Al3In5AsP7 (Cm): the biaxial strain in the (001) plane required for a given strain normal to the plane

It was to be found at which biaxial strain in the (001) plane the strain normal to the plane of Al3In5AsP7 (Cm) comes to -2.7 %, within 0.3 %. For this, calculations were run with PBEsol in GPAW. Runs can only be carried out at the following settings: -3, -1.5, +1.5 and +3 %.

A first run was made at -1.5 % and gave 1.6 %. It is known that a crystal that is stretched in a plane usually gets thinner across it. With the current value too high, the search was therefore moved to +1.5 %, where -1.7 % was found. A straight line through the last two runs reaches the target at about +2.4 %. The nearest available setting, +3 %, was run next and gave -3.4 %. The search ended without a suitable setting. The results for +1.5 % and +3 %, which are neighbours among the available settings, enclose the target of -2.7 %, yet both lie outside the tolerance. +3 % comes closest, at -3.4 %, and linear interpolation between the two gives about +2.4 % for the target.